Here we search 16 crystals that contain lead for a Fermi velocity of 8.5 ×10⁵ m/s. The tolerance is 0.3 ×10⁵ m/s. We calculate one candidate after the other with PBE in GPAW 26.7.0. The table below lists the mean nearest-neighbour distance for every candidate, taken from earlier calculations.

```
candidate          mean nearest-neighbour distance (Å)
FeCoCuPb (F-43m)                                2.6766
TaSnPbC (Pmm2)                                  2.3435
CdPbSe2 (P4/mmm)                                2.9905
CoCuRePb (F-43m)                                2.7099
GeSn2Pb (P3m1)                                  2.7631
FeCoAgPb (F-43m)                                2.7871
AlPb3 (P-6m2)                                   3.2217
Al2Pb (I4/mmm)                                  2.9687
GeSn2Pb (Pmm2)                                  2.7846
AgAuPb2 (Heusler)                               3.1662
HgPbTe2 (R-3m)                                  3.1423
LaPbP (P-6m2)                                   3.0069
MgPb3 (P-6m2)                                   3.3109
PbBi (P4/mmm)                                   3.5298
SnPbBiP (R3m)                                   2.8039
GaIr2Pb (P-6m2)                                 2.6391
```

We can lean on earlier results for crystals that contain lead. In those, crystals with a larger mean nearest-neighbour distance mostly had a higher Fermi velocity. The choice follows this trend.

Our first calculation is for GaIr2Pb. It gives 4.1 ×10⁵ m/s. The result is too low. We move to a larger mean nearest-neighbour distance and take AgAuPb2 (3.1662 Å). It gives 8.6 ×10⁵ m/s. It meets the target within the tolerance. We have found our crystal.